Calculations with PET-OMat-S in UPET, carried out for one candidate at a time, are used to find which of 11 crystals of space group I-4m2 has a Young's modulus of 343.8 GPa within 9.0 GPa.

Values of volume per atom for the candidates, obtained in earlier calculations, are collected in the table below.

| candidate | volume per atom (Å³) |
|---|---|
| KMnRuAs2 | 21.639 |
| Zn3SeS2 | 21.297 |
| TaNb3Si4C8 | 12.469 |
| SrAlGa3 | 21.724 |
| Si2PbC3 | 12.805 |
| In3As2P | 28.555 |
| Si5Ge2C3 | 14.134 |
| ErSbO4 | 15.038 |
| Ga3B2N5 | 9.174 |
| Ga2InSbN2 | 18.447 |
| AlGa2In2Sb5 | 32.581 |

For crystals of space group I-4m2, previous results show a lower Young's modulus in most cases where the volume per atom is larger. This relation directs the search. The search begins with Ga2InSbN2, whose Young's modulus comes out as 48.6 GPa. The value lies below the target. The search therefore moves to Ga3B2N5, with a smaller volume per atom of 9.174 Å³, and obtains 348.4 GPa. This crystal thus meets the target of 343.8 GPa within the tolerance and ends the search after two runs.